# Which of the crystals that contain arsenic has the wanted transverse speed of sound

The target is a transverse speed of sound of 2.774 km/s, with a tolerance of 0.040 km/s. The candidates are 10 crystals that contain arsenic. The transverse speed of sound comes from PET-OMAD-S calculations in UPET, one crystal at a time.

For all candidates, the mean atomic mass is known in advance. It is listed here.

| candidate | structure | mean atomic mass (u) |
|---|---|---|
| Y2AsPO8 | I-4m2 | 34.3 |
| In4AsP3 | I-42m | 78.4 |
| Ga2In2AsN3 | Cm | 60.8 |
| WSiAs | P4/nmm | 95.6 |
| LiAsF6 | R-3 | 24.5 |
| Al2In3AsP2N2 | Pm | 56.3 |
| Al2InAs2P | P3m1 | 58.3 |
| AlIn4AsP4 | R3m | 68.5 |
| HgBiAs | R3m | 161.5 |
| Zn4SiPb3As8 | C2 | 94.4 |

The choice is guided by earlier results for crystals that contain arsenic. In these, a higher mean atomic mass mostly comes with a lower transverse speed of sound.

The search starts with Ga2In2AsN3. The result is 2.483 km/s.

The result is below the target. The next candidate should have a lower mean atomic mass. Y2AsPO8, at 34.3 u, gives 3.598 km/s.

By a straight line through the last two results, the target lies at a mean atomic mass of about 53.9 u. Among those not yet calculated, Al2In3AsP2N2 is closest, with 56.3 u. Its result is 2.753 km/s.

This crystal is the match. The search took three runs.